The task is to find the share of Li replaced by Na that brings the band gap of LiF (rock salt) to 8.5 eV, within 0.1 eV. Each run is a calculation with HSE06@PBE in GPAW 26.7.0. The crystal structures were relaxed beforehand with PBEsol. The calculations are limited to the settings 0, 33.3, 66.7 and 100 %.

Step 1: run at 0 %. The value is 11.4 eV.

The first setting lies at the end of the range. Its value is too high. So the search continues on the one side that is left, with 33.3 %. This gives 9.8 eV.

A linear estimate from the last two runs gives about 60 %. The nearest setting we can use is 66.7 %. There the value is 9.0 eV.

A straight line through the last two runs reaches the target at about 88 %. The nearest available setting is 100 %. It gives 8.5 eV.

That is close enough to 8.5 eV. No further run is needed.